## Searching among crystals that contain germanium for a given minimum direct gap

This search runs through 9 crystals that contain germanium to find a minimum direct gap of 0.50 eV, allowing 0.04 eV. Calculations with LDA in VASP are done for one crystal at a time.

Values of the formation energy from earlier calculations are given below for all candidates.

```
candidate        formation energy (eV/atom)
MgGeAs2 (I-42d)                       -0.24
SrAlGeH (P3m1)                        -0.62
K2Ge2Se5 (C2/c)                       -0.65
SiGeO4 (P-6m2)                        -2.45
Hg2GeSe4 (I-4)                        -0.23
KGe3P3 (Pmc2_1)                       -0.20
SiGe (Pmma)                            0.01
Si5Ge2SnC4 (R3)                        0.28
Ag2GeS3 (Cc)                          -0.29
```

Among crystals that contain germanium, a higher formation energy has mostly gone with a smaller minimum direct gap in earlier results. The choice of candidates follows this. SiGeO4 is calculated first and gives a minimum direct gap of 4.32 eV. The result exceeds the target. The next candidate should have a higher formation energy, and SiGe, at 0.01 eV/atom, is chosen. It yields 0.47 eV. This crystal is the one sought, and the search ends.